A target mean nearest-neighbour distance among crystals of three elements

The question: which of 10 crystals of three elements has a mean nearest-neighbour distance of 2.5577 Å, within 0.0400 Å? The mean nearest-neighbour distance is calculated with PW91 in SIESTA, for one candidate at a time.

For each candidate we already have the mean atomic mass:

| candidate | structure | mean atomic mass (u) |
|---|---|---|
| Li4Zr3Ti | I4mm | 43.7 |
| YAlN2 | R-3m | 36.0 |
| ZnIn2Se4 | Aem2 | 87.3 |
| Ti4PdSi | P-6m2 | 54.3 |
| SiSn2Pb5 | R3m | 162.7 |
| ScH2F | P4/mmm | 16.5 |
| TaVO4 | Cmmm | 49.3 |
| Hf3GeO8 | Pmmm | 61.3 |
| ZrZnO3 | C2/m | 40.9 |
| NbAlW | P-6m2 | 101.2 |

We use a rule from earlier results for crystals of three elements. A higher mean atomic mass usually comes with a larger mean nearest-neighbour distance. This guides the choice.

First up is ZrZnO3, with a result of 2.0135 Å. Too low. The next candidate should have a higher mean atomic mass. We take NbAlW (101.2 u), which gives 2.6969 Å. Drawing a straight line through the last two results suggests a mean atomic mass of about 88.9 u. Next is ZnIn2Se4, which comes nearest with 87.3 u. It returns 2.5624 Å. This crystal meets the target of 2.5577 Å. The search is complete.